Adjusting strain along [010] under uniaxial stress to reach a target density in Zr3Hf3N4O6 (Cm)

At which strain along [010] under uniaxial stress does the density of Zr3Hf3N4O6 (Cm) come to 7.05 g/cm³, to within 0.01 g/cm³? This question is addressed through r2SCAN calculations carried out in VASP 6.6.1. The available settings are limited to 0, +1, +2 and +3 %, and calculations at intermediate values are not possible.

The initial run was made at +1 % and produced 7.08 g/cm³.

It is established that stretching a crystal usually lowers its density. Given that the value so far is too high, the next setting to examine is +3 %, and its result is 7.02 g/cm³.

On a straight-line estimate through the last two results, the target lies at about +2.0 %. The next run was therefore made at +2 %, the nearest possible setting, and gave 7.05 g/cm³.

This value agrees with the target of 7.05 g/cm³ within the tolerance, and the search ends here.

The table below gives the complete record of runs, arranged in the order in which they were made.

| strain (%) | density (g/cm³) |
|---|---|
| 1 | 7.08 |
| 3 | 7.02 |
| 2 | 7.05 |